To find which of 11 crystals that contain magnesium reaches a minimum direct gap of 4.7 eV within 0.1 eV, the minimum direct gap is calculated for one candidate after another with r2SCAN+D4 in VASP. Geometries were taken from a prior relaxation with PBEsol. The mean atomic mass of each candidate is already known and is listed below.

```
candidate,structure,mean atomic mass (u)
MgS,P6_3mc,28.2
Mg2CdO3,C2/m,34.8
Mg3H2Cl4,I4/mmm,24.1
MgZn3O4,Amm2,35.6
MgZn2O3,Cmc2_1,33.8
Mg3CdSe2S2,Cmm2,50.9
MgZnTe2,R3m,86.2
MgHg2SeS2,P3m1,94.8
Mg3Sb2,P-3m1,63.3
La2MgO4,I4/mmm,52.3
MgZnO2,R-3m,30.4
```

Earlier results for crystals that contain magnesium show that those with a higher mean atomic mass mostly have a smaller minimum direct gap. This guides the choice.

Starting with Mg2CdO3 gives a minimum direct gap of 3.0 eV.

Too low. The next choice is Mg3H2Cl4, whose mean atomic mass is lower at 24.1 u. It yields 4.7 eV.

This is the crystal sought, and the search ends.